Which of the crystals that contain tellurium has the required volume per atom

This search goes through 12 crystals that contain tellurium one at a time, calculating the volume per atom with PBE in GPAW, until one reaches 26.7 Å³ within 0.7 Å³.

The candidates with their known mean atomic mass:

```
candidate             mean atomic mass (u)
GeAs2Te3S (Imm2)                        91
CdSn2Te2Se (P3m1)                      114
Al2TeO2 (I4/mmm)                        43
Na2ScTe2F (Cmmm)                        61
Cd2HgTe2Se (P3m1)                      127
Ni2TeCS2 (P2_1)                         54
Zn4Hg4TeSe3S4 (P3m1)                    97
GaIn3Te2Se2 (F222)                     103
Ge2Bi2Te5 (Cm)                         133
RuTe2 (Pa-3)                           119
Li2CuTeS3I (Cm)                         54
Cd3TeSe2 (Imm2)                        104
```

Earlier results for crystals that contain tellurium suggest that the volume per atom is mostly larger where the mean atomic mass is higher, and the search uses this as a guide.

We began with Cd3TeSe2, which gives 31.6 Å³. The value is too high, so the next candidate, Na2ScTe2F, has a lower mean atomic mass (61 u). It yields 25.9 Å³. Below the target, hence a higher mean atomic mass: GeAs2Te3S, with 91 u, gives 27.6 Å³. No crystal was found. On the evidence gathered and the rule steering the search, the mean atomic mass ought to lie between 61 u and 91 u, and no untried candidate has a mean atomic mass in that range. The best result was Na2ScTe2F's, at 25.9 Å³.